Screening bismuth-doped crystals for a target substitution energy

This search looked for a crystal among 9 bismuth-doped crystals whose substitution energy was 1.1 eV to within 0.1 eV. Each candidate was calculated separately with PBE+D3(BJ) in GPAW. Earlier calculations had already given change in volume per atom for every candidate. These values are listed below.

| candidate | crystal structure | defect | change in volume (%) |
|---|---|---|---|
| WMoTeSe3 | P3m1 | Bi-doped, cell of 36 atoms | 1.048 |
| InSe | P-6m2 | Bi-doped, cell of 32 atoms | 1.670 |
| NbSeS | P-6m2 | Bi-doped, cell of 24 atoms | 4.324 |
| Zr2HfSeS5 | P3m1 | Bi-doped, cell of 36 atoms | 0.498 |
| NbWSe2S2 | P-6m2 | Bi-doped, cell of 24 atoms | 5.612 |
| GaSe | R3m | Bi-doped, cell of 28 atoms | 1.329 |
| WMoTe4 | Pm | Bi-doped, cell of 24 atoms | -0.393 |
| GaIn3TeSe3 | P3m1 | Bi-doped, cell of 32 atoms | 1.504 |
| Ga4TeSe2S | P3m1 | Bi-doped, cell of 32 atoms | -0.206 |

Earlier results for bismuth-doped crystals showed that those with a larger change in volume per atom mostly had a higher substitution energy. This guided the choice of candidates. Starting with Bi-doped GaIn3TeSe3, the result was 1.9 eV. To bring the value down toward the target, Bi-doped Ga4TeSe2S was taken next for its smaller change in volume per atom of -0.206 %. The result was 1.1 eV. With a result within the tolerance around the target of 1.1 eV, this crystal was taken as the match after two runs.